The task is to find the pressure at which ZrInCu2 (Heusler) has a lattice parameter a of 6.17 Å, within 0.01 Å. Calculations with LDA in GPAW provide the answer. You can run the calculation only at 0, 2, 4, 6 and 8 GPa.

You start at 0 GPa and obtain 6.27 Å. The current value is too high. From physics we know that pressure usually shortens the lattice parameters, so 4 GPa is the sensible next choice. It yields 6.22 Å. From a linear estimate, the target lies at about 8.0 GPa. You run the nearest setting, 8 GPa, which gives 6.17 Å. The value is within the tolerance, and the search ends after three runs.